## Looking for a target elastic constant C12 among crystals that contain silver

The question here is which of 12 crystals that contain silver has an elastic constant C12 of 51.66 GPa, within 4.00 GPa. We calculate the elastic constant C12 for one candidate at a time with PBEsol in the unnamed plane-wave code. Earlier calculations give the formation energy for each candidate:

```
candidate   structure  formation energy (eV/atom)
ScAgS2        P-42_1m                       −1.25
CuAgCl2          P3m1                       −0.40
ThAg2          P6/mmm                       −0.18
AgPd2Sn         P-6m2                       −0.16
TiAgPt2         P-6m2                       −0.43
Cu2AgSn         P-6m2                        0.18
LiAg2Sn       Heusler                       −0.25
GaInAg2Se4        I-4                       −0.39
AlAgTe2          P3m1                       −0.21
TiAgPtRu        F-43m                       −0.20
CdAg2Au         P-3m1                       −0.04
Cs5AgTe3        P-62m                       −0.81
```

To choose among the candidates, we lean on earlier results for crystals that contain silver. In those, a higher formation energy mostly came with a higher elastic constant C12.

Our first calculation is for TiAgPtRu. The result is 214.49 GPa.

That is too high. The next candidate, ScAgS2, has a lower formation energy (−1.25 eV/atom) and gives 54.67 GPa.

So this crystal matches within the tolerance, and the search stops here.